# Share of Ta replaced by Hf as a means of setting the density of Ta4WC5 (Immm)

For Ta4WC5 (Immm), we seek the share of Ta replaced by Hf that brings the density to 14.08 g/cm³, allowing a deviation of 0.07 g/cm³. The values come from GPAW calculations with PBEsol. Calculations are available at 0, 25, 50, 75 and 100 % and at no other settings.

At 25 %, the starting point, the result is 14.53 g/cm³. Too high as it stands, the result leaves open which direction to take, so a second calculation follows at 50 %. It yields 14.21 g/cm³. The last step went in the right direction but not far enough, so the next run goes further, to 75 %. It gives 13.87 g/cm³. Both 50 % and 75 %, adjacent in the list of settings, give results on opposite sides of the target of 14.08 g/cm³, and neither is close enough. The nearer is 50 %, with 14.21 g/cm³. Interpolating linearly between them gives about 60 %.